To find which of 10 crystals that contain lithium reaches a maximum zone-centre phonon frequency without LO shift of 343.3 cm⁻¹ (within 10.0 cm⁻¹), I calculated candidates one after the other using PET-MAD-S 1.6 in UPET. Here is the mean nearest-neighbour distance for each candidate, taken from earlier calculations:

```
candidate	mean nearest-neighbour distance (Å)
LiPb (WC type)	3.034
LiZrPb2 (P4/nmm)	2.922
Na3LiI4 (R-3m)	3.139
LiCuIBr (R3m)	2.536
CaLiInF6 (P-31c)	2.062
Sr2LiPt (R3m)	2.887
CsRbLiInCl6 (F-43m)	2.754
Na2Li3F5 (I4/mmm)	1.999
Li2Pt (P6/mmm)	2.491
Na5LiSe6 (P-62m)	2.695
```

To choose, I relied on what earlier results show for crystals that contain lithium: where the mean nearest-neighbour distance is larger, the maximum zone-centre phonon frequency without LO shift is mostly lower.

The first candidate was Na2Li3F5, and its maximum zone-centre phonon frequency without LO shift came out as 595.4 cm⁻¹.

Too high, so I picked Sr2LiPt, whose mean nearest-neighbour distance of 2.887 Å is larger. Its result was 396.7 cm⁻¹.

A linear estimate from the last two results gives a mean nearest-neighbour distance of about 3.126 Å. The nearest candidate still left was Na3LiI4 (3.139 Å), which gave 252.5 cm⁻¹.

Drawing a straight line through the last two points suggests a mean nearest-neighbour distance of roughly 2.980 Å. The closest remaining candidate is LiPb, at 3.034 Å, which gave 335.5 cm⁻¹.

This one fits, and the search ended after four runs.